### Searching crystals of space group Pm for a wanted Young's modulus

The task is to find, among 9 crystals of space group Pm, a crystal with a Young's modulus of 77.09 GPa within 9.00 GPa. We calculate one candidate after another with MACE-MPA-0+D3(BJ), using MACE. From earlier calculations, I already know the volume per atom of every candidate:

```
candidate     volume per atom (Å³)
ZnGa6SiN8                   11.170
Cd2Bi2BrClO4                19.615
ZnIn6SiN8                   14.626
Al7Ga2InP10                 20.719
Al2GaBSb4                   25.990
HfSiGeSnO8                  10.527
Bi2Sb2Te5S                  31.678
Mg2Zn3Cd3O8                 13.615
ZnAl6SiN8                   10.453
```

For crystals of space group Pm, earlier results link a larger volume per atom to a lower Young's modulus in most cases, and this guides the choice.

Our first calculation treats HfSiGeSnO8 and gives a Young's modulus of 291.01 GPa.

With the result above the target, we turn to a larger volume per atom. The candidate Al2GaBSb4 has a volume per atom of 25.990 Å³ and gives 71.49 GPa.

The search stops here, after two runs, because this crystal meets the target closely enough.